## The elastic constant C12 of crystals of space group R3c: looking for a match

Here we ask which of 9 crystals of space group R3c comes within 3.00 GPa of an elastic constant C12 of 125.04 GPa. Calculations with rigid-ion Morse in LAMMPS 22 Jul 2025 are run for one candidate after another. The table below gives the mean nearest-neighbour distance for each candidate, taken from earlier calculations.

| candidate | mean nearest-neighbour distance (Å) |
|---|---|
| CoSnO3 | 2.0274 |
| ZrZnO3 | 2.0241 |
| ZnSiO3 | 1.7715 |
| NiSnO3 | 2.0236 |
| MgSiO3 | 1.8042 |
| MnSnO3 | 2.0511 |
| MgTiO3 | 1.9445 |
| ZrMnO3 | 2.0964 |
| ScAlO3 | 1.8755 |

For crystals of space group R3c, earlier results point to an opposite trend: a larger mean nearest-neighbour distance mostly means a lower elastic constant C12. That trend guides our choice.

We begin with MnSnO3, which gives 104.62 GPa.

We are too low, which points to a crystal with a smaller mean nearest-neighbour distance. With 1.9445 Å, MgTiO3 fits, and it gives 127.00 GPa.

That makes this crystal the one we wanted, and the search is done.